The Young's modulus of crystals that contain bismuth compared with a target value

Which of 13 crystals that contain bismuth has a Young's modulus of 18 GPa, within 2 GPa? The Young's modulus is calculated with PET-OMat-S+D3(BJ) in UPET 0.3.1, one candidate at a time. For each candidate, the mean nearest-neighbour distance is already known from previous calculations:

| candidate | structure | mean nearest-neighbour distance (Å) |
|---|---|---|
| Bi2Sb2TeSe3S2 | Cm | 2.7857 |
| BiSbI6 | R3 | 3.0389 |
| Bi2Se2S | R-3m | 2.8752 |
| BiSb7Te12 | R3m | 3.0249 |
| AlGa3Bi2Sb2 | C2 | 2.6865 |
| Bi4TeSe2S3 | Cm | 2.8509 |
| InBi2SbTe3Se3 | Cm | 2.8713 |
| BiSb3Te6 | C2/m | 3.0219 |
| In2BiSbTe6 | Cm | 2.9840 |
| BiSbTe2Se | Pm | 2.9613 |
| LuNiBi | half-Heusler | 2.7343 |
| BiSbSe2I2 | P2_1/m | 2.8672 |
| Bi2Se3 | R-3m | 2.9045 |

Earlier data on crystals that contain bismuth show a tendency that helps here. Those with a larger mean nearest-neighbour distance mostly have a lower Young's modulus, and the next candidate is chosen accordingly.

For Bi2Se3, the first candidate, the calculated Young's modulus is 50 GPa. That is too high, so the next candidate has a larger mean nearest-neighbour distance: BiSb3Te6, with 3.0219 Å. It gives 40 GPa. The value is too high. A larger mean nearest-neighbour distance should help, so BiSbI6 (3.0389 Å) is next. Its result is 18 GPa. That is within the tolerance of the target, and this crystal is the one we wanted.